### Finding the biaxial strain in the (001) plane that gives SiSe2 (Ibam) a chosen band gap

The task is to find the biaxial strain in the (001) plane that brings the band gap of SiSe2 (Ibam) to 2.14 eV, within 0.02 eV. Each run is an r2SCAN+D3(BJ) calculation in GPAW. Runs are available only at -3, -1.5, 0, +1.5 and +3 %.

First run: at -3 %, the result is 1.85 eV.

The first run used an extreme setting. Its value is too low. Only settings on one side remain. The next run uses 0 %. It gives 2.05 eV.

The last two runs define a straight line. That line hits the target at roughly +1.4 %. The run at +1.5 %, the nearest setting, gives 2.14 eV.

The target was 2.14 eV. This result lies within the tolerance, so we stop after three runs.

The runs above are summarized in the table below. They appear in the order in which they were made.

| strain (%) | band gap (eV) |
|---|---|
| -3 | 1.85 |
| 0 | 2.05 |
| 1.5 | 2.14 |